## Locating a desired band gap among crystals that contain magnesium

Among 12 crystals that contain magnesium, we searched for one with a band gap of 2.05 eV, within 0.20 eV, calculating the band gap with rSCAN in GPAW for one candidate at a time. The calculations were carried out on structures relaxed with PBE. The table below gives the known mean atomic mass of each candidate.

\begin{tabular}{lrr}
\hline
candidate & structure & mean atomic mass (u) \\
\hline
MgZnO2 & R-3m & 30.42 \\
Li2MgMn3O8 & R-3m & 23.64 \\
CaMgF4 & P4/mmm & 23.40 \\
Mg2SiSnO6 & R3 & 29.14 \\
MgMn3Cu2O8 & R-3m & 31.73 \\
MgZnAl4O8 & F-43m & 23.26 \\
MgSiO3 & C2/c & 20.08 \\
MgSc6HfO12 & C2 & 33.23 \\
MgZnSe2 & P3m1 & 61.91 \\
Mg3PbF8 & Pm-3m & 36.01 \\
MgTe & wurtzite & 75.95 \\
Mg2PbP2 & P-4m2 & 63.55 \\
\hline
\end{tabular}

For crystals that contain magnesium, earlier results indicated that the band gap was mostly smaller when the mean atomic mass was higher. The choice of candidates followed this trend.

1. First, 4.04 eV was obtained for Mg2SiSnO6.
2. As the result was too high, MgSc6HfO12 followed, with a higher mean atomic mass of 33.23 u. It gave 4.34 eV.
3. With MgSc6HfO12, the result moved in the wrong direction, which indicated that the mean atomic mass was not all that counted. Further candidates were calculated. To lower the result, we selected MgZnSe2, whose mean atomic mass of 61.91 u was higher, and obtained 2.12 eV.

The search among crystals ended here, as this candidate matched the target within the tolerance.